For K2Te (antifluorite), what pressure gives a lattice parameter a of 7.647 Å within 0.030 Å? Calculations with PBE+D4, done in CP2K, will tell us. The calculations can only be run at the following settings: 0, 1.5, 3 and 4.5 GPa.

We begin at 0 GPa and obtain 8.194 Å. The result so far is too high. Since pressure usually shortens the lattice parameters, the next setting should lie on the side that corrects this, so we ran 3 GPa, which gave 7.768 Å. A straight line through the last two runs reaches the target at about 3.9 GPa. The nearest available setting is 4.5 GPa, which gives 7.629 Å. The value is within the tolerance, which completes the search after three runs.

For reference, all of these runs are collected in the following table, in the order they were carried out.

| pressure (GPa) | a (Å) |
|---|---|
| 0 | 8.194 |
| 3 | 7.768 |
| 4.5 | 7.629 |